The task is to find the biaxial strain in the (11-20) plane that gives Li8HfO6 (R-3) a mean nearest-neighbour distance of 1.908 Å within 0.002 Å. Each run is a PBEsol calculation in VASP. We can run the calculations at -2.4, -1.2, 0, +1.2 and +2.4 % and at no other setting.

The first run is at 0 % and gives 1.926 Å.

So far the value is too high. The next setting follows from the fact that stretching a crystal usually moves its atoms apart, which points to −2.4 %. Its result is 1.907 Å. This is close enough to 1.908 Å, and the search ends after two runs.